Which of the crystals that contain cobalt has the required volume per atom?

Worked exercise: from a list of 14 crystals that contain cobalt, identify one with a volume per atom of 13.14 Å³, give or take 0.10 Å³. The calculations use SevenNet-l3i5 in SevenNet 0.13.0 and are done one by one.

The mean atomic mass of each candidate is already known and is given in the table below.

```
candidate            mean atomic mass (u)
Co3Ru3WMo (Pm)                      94.97
CoNi4Si10 (R-3m)                    38.30
Ba2CoH6O6 (P2_1/c)                  29.04
Co2SiGe (Pmn2_1)                    54.65
CoMoSi4 (P4/mmm)                    44.54
Fe2Co5NiPt8 (I-42m)                126.61
Co3CuAg2Ir6 (Pm)                   134.12
Co2Ni5Pt (P4/mmm)                   75.80
Co3RhRu4 (Pmm2)                     85.50
FeCoNi6 (R-3m)                      58.37
AlCoO3 (R-3)                        26.78
Sc2CoRuO6 (C2/m)                    34.59
TiTaCo6 (P-6m2)                     72.80
Ca6Ti2ZnCoO12 (R32)                 29.66
```

We are guided by earlier results for crystals that contain cobalt: within this group, a higher mean atomic mass mostly goes with a larger volume per atom.

Take Ca6Ti2ZnCoO12 first. Its calculated volume per atom is 12.40 Å³.

The target has not been reached, and so the next choice is Co2SiGe, with a higher mean atomic mass (54.65 u). This gives 12.48 Å³.

To bring the value up, we move to TiTaCo6, whose mean atomic mass of 72.80 u is higher. Its result is 11.87 Å³.

The value for TiTaCo6 lies further from the target than before. The mean atomic mass is evidently not all that counts, and we proceed. Since the value is too low, we choose Co3RhRu4, with a higher mean atomic mass of 85.50 u, and obtain 12.93 Å³.

A linear estimate from the last two results points to a mean atomic mass of roughly 88.02 u. Among those not yet tried, Co3Ru3WMo lies nearest with 94.97 u, and we obtain 13.19 Å³.

So this is the crystal we were seeking, and no further candidates need be examined.